**Adjusting the pressure to set the mean nearest-neighbour distance of LaAs (rock salt)**

For LaAs (rock salt), the aim was to find the pressure at which the mean nearest-neighbour distance came to 3.0241 Å, to within 0.0020 Å. This was done by calculations with PBEsol, using GPAW 26.7.0. Calculations could be performed at 0, 1, 2, 3 and 4 GPa, and at these settings alone.

The first run, at 1 GPa, gave 3.0426 Å. So far the result had been too high. It is known that pressure usually brings the atoms closer together. The search therefore moved to 3 GPa, and this gave 3.0171 Å.

A linear estimate from the last two runs placed the target near 2.5 GPa. The run was made at the nearest available setting, 2 GPa, and gave 3.0295 Å. Neither of the neighbouring settings 2 GPa and 3 GPa gave a result within the tolerance, although the target of 3.0241 Å lay between them. Of the two, 2 GPa was closer, with 3.0295 Å. By a straight line between the results, the target corresponded to about 2.4 GPa.